This section determines the biaxial strain in the (0001) plane at which Si4GeSn2C5 (P3m1) attains a volume per atom of 13.334 Å³, with a tolerance of 0.050 Å³. All runs use rev-vdW-DF2 in VASP. The settings open to calculation are -3, -2, -1 and 0 %.

The search starts at 0 %, where the value is 13.992 Å³. The value so far is too high. It is known that stretching a crystal usually gives it more volume. The next setting is therefore -2 %, on the side this points to. It gives 13.474 Å³.

The last two runs define a straight line. It meets the target at roughly -2.5 %, so the next run is at -3 %. The value is 13.219 Å³. The search therefore finds no suitable setting. The target of 13.334 Å³ lies between the results of the adjacent settings -3 % and -2 %. Both lie outside the tolerance. The closer one is -3 %, which yields 13.219 Å³. Interpolating linearly between the two gives about -2.5 %.